Calculations with MACE-MPA-0+D3(BJ), run in MACE, were used to find the biaxial strain in the (100) plane that brings the in-plane stress of MgZnO2 (Pmma) to -4.5 GPa, allowing a deviation of 0.7 GPa. Calculations for this entry are available only at -2, -1, +1 and +2 %.

Starting at +2 %, the calculation gives 4.5 GPa. Given that more stretching needs more tensile stress, a result that is too high calls for a move toward +1 %. The run there gives 2.5 GPa. By a linear estimate from the last two runs, the target should lie near -2.5 %. Using the closest available setting, -2 %, gives -6.2 GPa. A linear estimate from the last two results puts the target near -1.4 %, so the next run is at -1 %, the closest setting available, and gives -2.9 GPa. This search does not end in a match. The results for the neighbouring settings -2 % and -1 % lie on either side of the target of -4.5 GPa, each outside the tolerance. The nearer is -1 % at -2.9 GPa. By linear interpolation, the target corresponds to about -1.5 %.